Matching a required band gap within a set of crystals of space group P-3m1 that contain oxygen

Among 15 crystals of space group P-3m1 that contain oxygen, a crystal with a band gap of 3.260 eV (tolerance 0.100 eV) was sought. Each candidate was calculated in turn with PBEsol in the unnamed code.

Earlier calculations had given the following values of formation energy for the candidates.

| candidate | formation energy (eV/atom) |
|---|---|
| Nb3SnPb2O9 | -2.0272 |
| Zr4In2BO | -0.9701 |
| K2HfPbO4 | -1.5736 |
| Hf2SnO6 | -2.8276 |
| Mg2TaO3 | -2.3232 |
| ScAl2InO6 | -2.8389 |
| Ba2CaSn3O9 | -2.2517 |
| TiSi3O8 | -2.8499 |
| MgSc2HfO6 | -3.2208 |
| Hf3SnPb2O9 | -2.4988 |
| Ba2CaZr3O9 | -3.3130 |
| Ti4In2NO | -1.3206 |
| Sr3Ta2NbO9 | -2.9549 |
| Zr2TiO6 | -3.2581 |
| Ti4In2CO | -1.0982 |

Earlier results for crystals of space group P-3m1 that contain oxygen showed that those with a higher formation energy mostly had a smaller band gap. This trend was used to choose the next candidate.

The first candidate was K2HfPbO4, with a band gap of 0.000 eV.

Too low. The next candidate, Ba2CaZr3O9, had a lower formation energy (-3.3130 eV/atom) and gave 3.198 eV.

This crystal fulfilled the target, 3.260 eV, and the search ended after two runs.